The aim here is an electron mean free path at 300 K of 38.26 nm for Au (fcc), to within 0.40 nm, by adjusting the pressure. Each trial is a calculation with PBEsol in the unnamed plane-wave code. It helps to keep in mind that the calculations cover just 0, 2, 4 and 8 GPa, and nothing beyond these settings.

At 0 GPa, the starting point, the result is 36.18 nm. The first run already used a setting at one end of the available range, and its result came out too low. That leaves only settings on one side to try, so the next run uses 4 GPa. It gives 40.18 nm. The last two points, joined by a straight line, suggest about 2.1 GPa. So the next run is at 2 GPa, the nearest setting, with a result of 38.25 nm. The target of 38.26 nm has now been reached closely enough, and the search finishes after three runs.